Which pressure gives the density we want for NiPt (P4/mmm)

We want the pressure at which NiPt (P4/mmm) has a density of 17.542 g/cm³, to within 0.050 g/cm³. To find it we run AM05 in SIESTA at several settings. Calculations can be done at 0, 4, 8 and 16 GPa, and at no other setting.

At 0 GPa the result is 16.570 g/cm³. Our last value was too low, and since pressure raises the density, we know where to look next. The run at 8 GPa gives 17.081 g/cm³. Fitting a straight line to the last two runs gives an estimate of about 15.2 GPa. We take 16 GPa, as close as we can get, and obtain 17.525 g/cm³. The result lies within the tolerance, and we stop the search at this point.